Calculations with r2SCAN, performed with GPAW 26.7.0, are used to establish at which biaxial strain in the (010) plane the minimum direct gap of WSnO5 (Pm) comes to 1.9 eV within 0.1 eV. The settings open to calculation are restricted to 0, +0.75, +1.5 and +2.25 %.

At 0 %, the first run yields 1.3 eV. A value that is too low was obtained in the first run, which used the end point of the range of settings. The remaining settings all lie on one side of it, and +0.75 % is taken next. It gives 1.5 eV.

From a straight line through the two most recent results, the target is expected at about +2.25 %. At +2.25 %, the closest setting available, 2.2 eV is obtained. A linear estimate from the last two runs places the target at about +1.61 %. The run is therefore made at +1.5 %, the nearest available setting, and yields 1.9 eV. This is within the tolerance, and the search ends.